Search over strain along [001] under uniaxial stress for the band gap of TaAlO4 (Cmc2_1)

The aim was a band gap of 3.50 eV for TaAlO4 (Cmc2_1), with a tolerance of 0.03 eV, reached by varying the strain along [001] under uniaxial stress. All runs were done in SIESTA 5.4.2 at the LDA level. The calculations used structures previously relaxed with PBE. Runs were available for -3, -1.5, 0, +1.5 and +3 %, and only for these.

The first run, at 0 %, gave 3.27 eV. The value was below the target. With one run only the direction was unknown, so -3 % was tried next, giving 2.95 eV.

A straight line through the last two runs reached the target at about +2.2 %. The nearest available setting was +1.5 %, which gave 3.39 eV. The straight line through the last two points crossed the target at about +2.6 %. At +3 %, the nearest setting, the result was 3.50 eV. The search ended here, since the result was within the tolerance.